Here is how I searched 9 films with (100) faces for a band gap of 3.20 eV, within 0.10 eV. The runs used PBE in VASP 6.6.1, one candidate at a time. Here is the mean nearest-neighbour distance of each candidate from earlier calculations.

```
candidate	crystal structure	film	mean nearest-neighbour distance (Å)
Al2CO(100)	Ima2	7.9 Å	1.8844
TiO2(100)	Pbcn	6.9 Å	1.8470
Al2Ga3Sb2As3(100)	I-4m2	8.4 Å	2.5197
Nb5W2Mo3(100)	–	8 Å, W at the surface	2.6821
ZrSiO4(100)	I-4m2	5.6 Å	1.7766
TiNi4W(100)	C2/m	11.7 Å	2.5410
Mo2AsP(100)	Pmn2_1	8.3 Å	2.4214
AlGa2SbP2(100)	I-4m2	6.1 Å	2.4291
CdHg4S5(100)	I-4m2	6.4 Å	2.5273
```

Among films with (100) faces, a larger mean nearest-neighbour distance mostly goes with a smaller band gap. That guides the choice here. I started with CdHg4S5(100), which gave 0.90 eV. The result was below the target. So I went to a smaller mean nearest-neighbour distance and chose TiO2(100) (1.8470 Å). That gave 2.50 eV. The value was too low, so the next candidate needed a smaller mean nearest-neighbour distance. ZrSiO4(100) has 1.7766 Å. Its result was 3.17 eV. This one fits, so I stopped here.